**Tuning the estimated Vickers hardness of Al3Ga2InP6 (Cm) by share of P replaced by N**

At which share of P replaced by N does the estimated Vickers hardness of Al3Ga2InP6 (Cm) reach 6.70 GPa, within 0.30 GPa? PET-MAD-S 1.6 calculations in UPET answer this. The answer is limited to the computed settings, which are 0, 16.7, 66.7 and 83.3 %.

A first calculation at 83.3 % yields 13.02 GPa. Because the first run, at the end of the range, gave too high a value, all remaining candidates lie on one side. The next is 16.7 %, with a result of 7.30 GPa.

The last step went the right way but not far enough, so 0 % is next. It gives 6.58 GPa. The result meets the target of 6.70 GPa within the tolerance. The search is complete. Exactly 6.70 GPa would lie at about 2.8 %, interpolated between the runs.